Goal: a minimum direct gap of 2.66 eV, within 0.10 eV, among 10 crystals of space group I-42d. One candidate per run, calculated with HSE06 in VASP 6.6.1. Crystal structures come from a prior relaxation with r2SCAN. The mean atomic mass is available for all candidates beforehand:

| candidate | mean atomic mass (u) |
|---|---|
| Mg2TeS | 52.07 |
| BeGeN2 | 27.41 |
| Al2TeC | 48.39 |
| MgGeN2 | 31.24 |
| AlCuS2 | 38.66 |
| NaInS2 | 50.48 |
| GeS2 | 45.58 |
| AlAgTe2 | 97.51 |
| ZnGeAs2 | 71.96 |
| CaLa2Se4 | 90.54 |

Earlier results for crystals of space group I-42d indicate that those with a higher mean atomic mass mostly have a smaller minimum direct gap, and the search uses this.

The search starts with AlAgTe2, whose minimum direct gap comes out as 2.05 eV. To raise the result, CaLa2Se4 is tried, with a lower mean atomic mass of 90.54 u. It gives 2.66 eV. The search stops here, since this crystal matches 2.66 eV.